To find the biaxial strain in the (0001) plane at which CrAgTe2 (R3m) has a volume per atom of 26.413 Å³ (within 0.040 Å³), I ran r2SCAN+rVV10 calculations in the unnamed code. We can run the calculations at 0, +1, +2 and +3 % and at no other setting.

At 0 %, the first calculation gives 25.838 Å³.
So far the value is too low. The next setting follows from the fact that stretching a crystal usually gives it more volume, which points to +1 %. Its result is 26.138 Å³.
The straight line through the two most recent points crosses the target at about +1.9 %. Running at +2 %, the nearest option, gives 26.411 Å³.
That meets the target within the tolerance, and the search ends there.

Below is each run in turn, in the same order as in the text above.

```
strain (%)  volume per atom (Å³)
0                         25.838
1                         26.138
2                         26.411
```